For InAs (zinc blende), the share of As replaced by N is varied until the density is within 0.070 g/cm³ of 5.533 g/cm³. The runs use PET-OMAD-S in UPET. The available settings are limited to 0, 25, 50, 75 and 100 %.

A first run at 100 % yields 6.883 g/cm³.

The first run used the setting at one end of the range. Its value was too high. Only settings on one side are left, so 50 % is next. It gives 6.232 g/cm³.

The previous step did not go far enough, so 25 % is tried next, with the result 5.898 g/cm³.

Since the last step fell short of the target, the next setting is 0 %. The result is 5.572 g/cm³.

This run is within the tolerance. No further settings are tried.